The question is at which pressure the minimum optical phonon frequency of MgAuSn (half-Heusler) reaches 148 cm⁻¹, within 1 cm⁻¹. I answered it with PET-MAD-S 1.6 calculations in UPET. The calculations can only be done at 0, 1.5, 3, 4.5 and 6 GPa. Any answer has to come from that set.

At 3 GPa, the first calculation comes out at 143 cm⁻¹.

That's too low, and from one run there's no telling which way to go, so the second run is at 4.5 GPa. It gives 148 cm⁻¹. That sits within the tolerance of the target, so no further runs are needed. Total: two runs.